Which of 10 crystals that contain rubidium has a minimum direct gap of 3.35 eV, within 0.10 eV? The minimum direct gap is calculated with G0W0@LDA in ABINIT for one candidate at a time. All structures had first been relaxed with r2SCAN. Listed below is the mean atomic mass of every candidate, which is known in advance.

| candidate | mean atomic mass (u) |
|---|---|
| Rb2Se (antifluorite) | 83 |
| Rb2S (antifluorite) | 68 |
| RbCl (rock salt) | 60 |
| RbNaSe (half-Heusler) | 62 |
| RbN3 (P4/mmm) | 32 |
| Rb2Te (antifluorite) | 100 |
| RbBr (CsCl type) | 83 |
| RbGeI3 (R3m) | 108 |
| RbI (rock salt) | 106 |
| RbBr (rock salt) | 83 |

Since earlier results for crystals that contain rubidium show a higher mean atomic mass mostly going with a smaller minimum direct gap, the candidates are chosen accordingly.

1. To begin with, RbGeI3 is calculated and yields 1.52 eV.
2. That is too low, so a crystal with a lower mean atomic mass comes next: Rb2Se, whose mean atomic mass is 83 u. It gives 3.41 eV.

Since this is within the tolerance of the target value, this crystal is the one that was looked for, found after two runs.